The density of YN (rock salt) is to be brought to 5.67 g/cm³, within 0.02 g/cm³, by choosing the share of Y replaced by Ti. The calculations use UPET with PET-OMAD-S. Calculations can be done at 0, 25, 50, 75 and 100 % and at no other setting.

The search begins at 100 %, with a result of 5.54 g/cm³.

A value that is too low at the outermost setting leaves a single direction open. The search therefore continues with 50 % and obtains 5.80 g/cm³.

By a linear estimate from the last two runs, the target lies at about 75 %. The next run is at 75 %, the nearest available setting, and gives 5.67 g/cm³.

The result lies close enough to 5.67 g/cm³, so the search stops after three runs.